The search covers 9 crystals of space group Cm for a minimum direct gap of 3.95 eV, within 0.10 eV. Each candidate is run separately with r2SCAN+D3(BJ) in the unnamed plane-wave code. Relaxation of the structures was done earlier with r2SCAN, not with the method used here. Below, the mean atomic mass of each candidate, known in advance.

| candidate | mean atomic mass (u) |
|---|---|
| NbAl2SbO8 | 33.05 |
| NbIn2SbO8 | 47.69 |
| AlGaIn2Sb4 | 101.67 |
| Si3Ge11 | 63.08 |
| AlIn3AsP3 | 67.41 |
| YAl2InO6 | 35.37 |
| Mg2Zn3CdO6 | 37.76 |
| NbGa2SbO8 | 40.18 |
| Al2Cd3SnO8 | 45.56 |

Since a higher mean atomic mass has mostly meant a smaller minimum direct gap for crystals of space group Cm in earlier results, the next candidate is picked by its mean atomic mass.

Starting with AlGaIn2Sb4, the calculated minimum direct gap is 0.38 eV.

The result is too low. Next comes NbGa2SbO8, whose mean atomic mass is lower (40.18 u). It gives 3.44 eV.

To go up, the next choice is NbAl2SbO8, whose mean atomic mass of 33.05 u is lower. It gives 3.97 eV.

With this result the search has found its crystal, after three runs.